Choice of biaxial strain in the (11-20) plane for a target minimum direct gap of LiTaO3 (R3c)

Runs with vdW-DF-cx in SIESTA determine at which biaxial strain in the (11-20) plane the minimum direct gap of LiTaO3 (R3c) comes to 3.56 eV, within 0.02 eV. All structures had been relaxed with PBEsol before these calculations. Runs can be made at -2.4, -1.2, 0, +1.2 and +2.4 % and at no other settings.

The run at 0 % comes first and gives 3.69 eV. The result exceeds the target, but one run cannot show the direction. A second run, at -1.2 %, yields 3.74 eV. By linear estimate from the last two runs, the target lies at about +3.1 %. The run at +2.4 %, the nearest setting available, gives 3.48 eV. The last two runs, joined by a straight line, point to about +1.3 %. The nearest setting, +1.2 %, gives 3.57 eV. The result meets the target of 3.56 eV within tolerance, so the search stops here, after four runs.